We want the mean nearest-neighbour distance of Li3AlH6 (R-3) to be 1.7893 Å, within 0.0004 Å, and vary the strain along [0001] under uniaxial stress to get there. The calculations use PBEsol in VASP. The calculations are limited to 0, +1, +2 and +3 %, and no other settings are possible.

Run 1 is at 0 %. It gives 1.7844 Å. Current value: too low. Because stretching a crystal usually moves its atoms apart, the search moves toward +2 %. Result: 1.7928 Å.

The linear estimate from the last two runs is about +1.2 %. The nearest setting that can be used is +1 %. It gives 1.7891 Å. Since this lies within the tolerance, the setting is accepted and the search ends.